The task is to find, among 9 crystals with the cubic perovskite structure that contain oxygen, a crystal with an effective electron mass of 0.59 mₑ within 0.01 mₑ. We use WC in GPAW and treat the candidates one by one. The starting point is the band gap of each candidate, which earlier calculations supply as follows.

| candidate | band gap (eV) |
|---|---|
| YGaO3 | 2.7 |
| LaGaO3 | 3.3 |
| CaZrO3 | 3.3 |
| CaTiO3 | 1.9 |
| LuGaO3 | 3.0 |
| KNbO3 | 1.5 |
| CaSnO3 | 1.8 |
| RbNbO3 | 1.5 |
| MgTiO3 | 1.7 |

Among crystals with the cubic perovskite structure that contain oxygen, a larger band gap mostly goes with a larger effective electron mass, as earlier results show. The search uses this relation to choose its candidates. The search starts with RbNbO3. Its effective electron mass is 0.38 mₑ. Since the result falls short of the target, the next candidate has a larger band gap. We take LuGaO3 (3.0 eV) and find 0.48 mₑ. We are below the target and move to LaGaO3, whose band gap of 3.3 eV is larger. This gives 0.59 mₑ. The crystal therefore satisfies the condition, and the search stops here.